Among 13 crystals of space group I4/m, we look for one whose minimum direct gap is 2.52 eV, to within 0.09 eV. Each candidate is calculated in turn with PBE, using the unnamed code.

For each candidate, the formation energy is already known from previous calculations, and the table below gathers them.

```
candidate,formation energy (eV/atom)
Ca2TaSbO6,-2.43
ZrTiPb2O6,-2.36
Sr2ZrSnO6,-2.75
Ca2TaBiO6,-2.43
Ca2ScTaO6,-3.16
Sr2TaSbO6,-2.49
MgZn2WO6,-1.72
Mg2ZrTiO6,-2.72
Ca2ZrSnO6,-2.71
Sr2TiSnO6,-2.66
Zr4HfO10,-3.35
Ca2ZrHfO6,-3.25
PbTiO3,-2.31
```

For crystals of space group I4/m, previous results indicate that the formation energy and the minimum direct gap tend to move in opposite directions, those with a higher formation energy mostly having a smaller minimum direct gap. We use this to pick candidates.

First we calculate Sr2ZrSnO6, which gives 3.88 eV. To bring the value down, we move to a higher formation energy and take PbTiO3, at -2.31 eV/atom. The calculation gives 2.42 eV. A straight line through the last two points meets the target at a formation energy of about -2.34 eV/atom. The nearest candidate left, ZrTiPb2O6 with -2.36 eV/atom, gives 2.31 eV. Contrary to the rule of thumb, ZrTiPb2O6 lies further from the target. Evidently the formation energy is not the whole story, and we continue. Since the value is too low, the next candidate is Sr2TaSbO6, with a lower formation energy of -2.49 eV/atom. Its result is 1.89 eV. With Sr2TaSbO6 the value moved the wrong way. The formation energy guides the search, but it does not decide everything, and we carry on. To bring the value up, we move to a lower formation energy and take Mg2ZrTiO6, at -2.72 eV/atom. The calculation gives 2.56 eV. This crystal is therefore the one we were looking for.